The aim is to find, among 11 crystals that contain bromine, a crystal whose band gap comes to 3.8 eV within 0.1 eV. The band gap of one candidate at a time is calculated with HSE06 in VASP 6.6.1. The crystal structures used here had already been relaxed with PBEsol before these calculations were run.

For every candidate, the mean atomic mass is known in advance and is listed in the following table.

```
candidate	mean atomic mass (u)
Cs2LiSbBr6 (P4/mmm)	87.39
CsHgBr3 (cubic perovskite)	114.64
CsRbSnI2Br4 (I-4m2)	101.17
SrCaAsBr (P4/mmm)	70.63
Hg2AsBr (P3m1)	139.00
Cs2SnBr4Cl2 (I4/mmm)	86.12
Zn3Br4F2 (I4/mmm)	61.53
Sc2Br3Cl3 (Pm)	54.50
Cs2InAgBrCl5 (I4mm)	74.57
CsCdI2Br (Pmm2)	115.80
Cs2Tl2BrCl5 (I4mm)	93.17
```

In earlier results for crystals that contain bromine, a smaller band gap mostly appears together with a higher mean atomic mass, and the search used this relation to decide which candidates to calculate.

For SrCaAsBr, the first crystal tried, the result is 0.4 eV. The result is too low. A crystal with a lower mean atomic mass is chosen next, namely Sc2Br3Cl3, with 54.50 u, and the calculation gives 3.7 eV. This crystal is the one that was looked for, and the search stopped here.